The question for ZnS (P6_3mc) is which biaxial strain in the (0001) plane gives a maximum zone-centre phonon frequency without LO shift of 477.49 cm⁻¹ within 0.50 cm⁻¹. Runs with Stillinger-Weber in LAMMPS settle it. We can run the calculation at -2.25, -1.5, -0.75 and 0 %, but not at any other setting.

A first run at 0 % yields 473.46 cm⁻¹. Run one was made at the edge of the available settings. Its value was too low, which leaves settings on one side only. Setting −1.5 % comes next and gives 480.98 cm⁻¹. A straight line through the last two runs reaches the target at about −0.80 %. The nearest available setting is −0.75 %, which gives 477.50 cm⁻¹. Three runs were needed. The final run at −0.75 % gives 477.50 cm⁻¹, which meets the target.